### Target band gap of Si9Sn (I-4m2) and the strain along [001] under uniaxial stress that yields it

Calculations with PBE in Quantum ESPRESSO 7.5 determine at which strain along [001] under uniaxial stress the band gap of Si9Sn (I-4m2) comes to 0.211 eV within 0.005 eV. All calculations use structures that we first relax with PBEsol. The available settings are limited to -1, -0.5, 0, +0.5 and +1 %.

At -0.5 %, the first calculation yields 0.236 eV. Since one run alone does not reveal the direction and the value is too high, we try 0 % next and obtain 0.261 eV. The last two runs define a straight line that meets the target at about -1.00 %. We therefore calculate at -1 %, the nearest option, which gives 0.211 eV. The search therefore ends after three runs, since the result falls within the tolerance.